Which of the crystals of space group P3m1 meets a target basal-plane phonon-limited resistivity at 300 K

Here we search 13 crystals of space group P3m1 for a basal-plane phonon-limited resistivity at 300 K of 6 μΩ cm, to within 1 μΩ cm. Each candidate is calculated in turn with PBEsol, using the unnamed code.

The table below shows each candidate's Fermi velocity, as found in earlier calculations.

| candidate | mean Fermi velocity (×10⁵ m/s) |
|---|---|
| AlRu | 3.6 |
| InAgAuSb | 9.7 |
| NiIrRu2 | 3.9 |
| AlNiCu | 4.9 |
| NiAuSnSb | 7.3 |
| Pt2RhIr | 3.5 |
| CuAgRhIr | 3.9 |
| TaNbN | 6.4 |
| InNiAuSn | 7.6 |
| AgIrRuMo | 4.8 |
| AgRhRu2 | 4.1 |
| TaMoAsC | 3.1 |
| AgRh2Ru | 3.0 |

The choice is guided by a trend seen earlier for crystals of space group P3m1: those with a higher Fermi velocity tend to have a lower basal-plane phonon-limited resistivity at 300 K. The search opens with NiAuSnSb, and the result is 10 μΩ cm. Too high, so the next pick has a higher Fermi velocity. That is InNiAuSn, at 7.6 ×10⁵ m/s, and it comes out at 7 μΩ cm. That is a match, which ends the search after two runs.